This section finds, by PBEsol calculations in Quantum ESPRESSO, the biaxial strain in the (100) plane at which the density of Zr4Nb2CN5 (Pm) comes within 0.02 g/cm³ of 7.72 g/cm³. Calculations are available only at -2, -1, 0, +1 and +2 %.

Starting at +1 %, the value obtained is 7.55 g/cm³. It is known that stretching a crystal usually lowers its density. As the value so far is too low, the search continued with −1 %. The result was 7.73 g/cm³. The deviation from the target 7.72 g/cm³ is within the tolerance, so the search stops here. The setting for exactly 7.72 g/cm³, interpolated from the runs, is about −0.89 %.